Calculations with PBEsol in VASP are used to determine the share of Ti replaced by Hf at which the band gap of Ba2SrTi3O9 (Cmmm) equals 2.95 eV, within 0.20 eV. Calculations can be carried out at the following settings only: 0, 33.3, 66.7 and 100 %.

A first run is made at 100 %, and a value of 3.59 eV is obtained.

The first run is made at an extreme setting and yields a value that is too high. The remaining settings all lie on one side of it, so 66.7 % is chosen next. The result is 2.55 eV. The search is ended without success. Although 2.95 eV is bracketed by the results for 66.7 % and 100 %, both lie outside the tolerance. The best available setting is 66.7 %, with 2.55 eV, while interpolation suggests that the target would be reached at about 80 %.